## Dependence of the in-plane stress of Cd4TeSeS2 (R3m) on biaxial strain in the (0001) plane

The aim is to find the biaxial strain in the (0001) plane at which the in-plane stress of Cd4TeSeS2 (R3m) reaches 1.12 GPa, within 0.20 GPa. This is determined with Stillinger-Weber calculations in LAMMPS. Runs are available at -2, -1, +1 and +2 % and at no intermediate or further settings.

At +2 %, the first calculation gives 2.04 GPa. It is known that more stretching needs more tensile stress. With the current value too high, this points to -1 % as the next setting. The run gave -1.11 GPa.

A linear estimate based on the last two runs gives +1.1 %. This is rounded to the nearest available setting, +1 %, which gives 1.05 GPa. This is within the tolerance, so the search ends after three runs.